The pressure at which the density of GePb4C3 (P-4m2) comes to 8.907 g/cm³, within 0.040 g/cm³, is sought. Calculations were performed with PET-OMat-S in UPET 0.3.1. No settings other than 0, 2, 4 and 6 GPa were considered in the calculations.

At 0 GPa, the first run yields 8.678 g/cm³. The next run used 2 GPa, which gave 8.932 g/cm³. This setting was chosen on the side indicated by physics, since pressure raises the density and the preceding value was too low. The deviation from the target is within the tolerance. The search was therefore closed.